This section follows a search for the biaxial strain in the (100) plane that gives GaNi5P (P4/mmm) a density of 8.47 g/cm³, within 0.01 g/cm³, the density being calculated with HSE06 in the unnamed plane-wave code. Only the settings -1.6, -0.8, 0, +0.8 and +1.6 % are open to calculation, which means that the value in question has to be located within this fixed set.

At 0 %, the starting point, the result is 8.33 g/cm³.

It is known that stretching a crystal usually lowers its density. With the current value too low, this fixes the side on which the search must continue, and the run with −0.8 % returned 8.40 g/cm³.

A linear estimate from the last two results places the target at about −1.60 %, so the next run is made at −1.6 %, the closest setting available, and gives 8.46 g/cm³.

That is close enough to 8.47 g/cm³, so no further run is needed.